For Ba2LaNbO6 (C2/m), I look for the strain along [010] under uniaxial stress at which the density comes to 6.20 g/cm³, within 0.01 g/cm³, using r2SCAN+D3(BJ) in the unnamed code. I can run the calculations at -1, 0, +1 and +2 % and at no other settings.

The first result, at 0 %, is 6.24 g/cm³. So far the value comes out too high. I choose +2 % next because stretching a crystal usually lowers its density, and it gives 6.18 g/cm³. The linear estimate from the last two runs puts the target at about +1.3 %. At +1 %, the closest setting I can use, the value is 6.21 g/cm³. It falls within the tolerance, which ends the search after three runs.